At which pressure does the mean nearest-neighbour distance of Si4Sn3C (Pm) reach 2.2360 Å, within 0.0008 Å? We answer this with r2SCAN calculations in VASP 6.6.1. Only the settings 0, 0.5, 1 and 2 GPa can be computed, and the search is restricted to them.

The search begins at 0 GPa, which gives 2.2399 Å. The value so far is too high. Since pressure usually brings the atoms closer together, the next run moves to 1 GPa. It gives 2.2321 Å. A linear estimate from the last two runs puts the target near 0.50 GPa. We run at 0.5 GPa, the closest available setting, and obtain 2.2359 Å. This is within the tolerance, so the search stops here.